For Ta2GaC (P6_3/mmc), the surface energy depends on the thickness of a film with (10-10) faces. The aim is to find the setting that gives 2.470 J/m² within a tolerance of 0.010 J/m², and PET-OMat-S calculations in UPET are used for this. Calculations can be carried out at the following settings only: 5.4, 8, 10.7 and 13.4 Å.

First, the calculation is carried out at 8 Å. The result is 2.667 J/m². The value exceeds the target, but one run does not show which way to go. A further run at 5.4 Å is made, and 2.475 J/m² is obtained. The target of 2.470 J/m² is thus met within the tolerance, and the search is complete after two runs.